### Band gap of films that contain magnesium: search for a target value

The task is to find which of 12 films that contain magnesium has a band gap of 1.33 eV, within 0.10 eV. The band gap is calculated for one candidate at a time with PBEsol in Quantum ESPRESSO 7.5. Values of mean nearest-neighbour distance for each candidate, from earlier calculations, are listed below.

| candidate | crystal structure | film | mean nearest-neighbour distance (Å) |
|---|---|---|---|
| MgSe(11-20) | wurtzite | 10.5 Å | 2.53 |
| Li2MgTl(110) | Heusler | 4.7 Å | 2.95 |
| MgZn5O6(10-10) | P31m | 14.6 Å | 1.94 |
| MgCd4Te3Se2(100) | I-4m2 | 6.7 Å | 2.67 |
| Mg2ZnO3(10-10) | – | 10 Å, Mg at the surface | 1.99 |
| Li5Mg(11-20) | P-6m2 | 6.1 Å | 2.96 |
| Ba2MgSO6(110) | Fm-3m | 5.5 Å | 1.92 |
| MgSiN2(110) | I-42d | 4.9 Å | 1.77 |
| MgCdSe2(11-20) | R3m | 8.5 Å | 2.55 |
| Mg2Ge3O8(100) | C2/m | 14.6 Å | 1.89 |
| Mg3Zn2CdO6(10-10) | – | 10 Å, Cd at the surface | 2.06 |
| MgTa2O6(100) | P4_2/mnm | 9.5 Å | 1.91 |

In earlier results for films that contain magnesium, mean nearest-neighbour distance and band gap mostly change in opposite directions. Candidates are chosen accordingly.

1. For Mg3Zn2CdO6(10-10), the first candidate, the calculated band gap is 0.00 eV.
2. Too low. Moving to a smaller mean nearest-neighbour distance, the next run is Mg2Ge3O8(100) (mean nearest-neighbour distance 1.89 Å), with a result of 3.22 eV.
3. From a straight line through the two most recent results, the target lies at a mean nearest-neighbour distance of about 1.99 Å. The next run is therefore Mg2ZnO3(10-10) (mean nearest-neighbour distance 1.99 Å), giving 0.16 eV.
4. Fitting a straight line to the last two points, the target corresponds to a mean nearest-neighbour distance near 1.95 Å. MgZn5O6(10-10), at 1.94 Å, is the nearest candidate left and yields 1.39 eV.

This is the required crystal. The search is complete after four runs.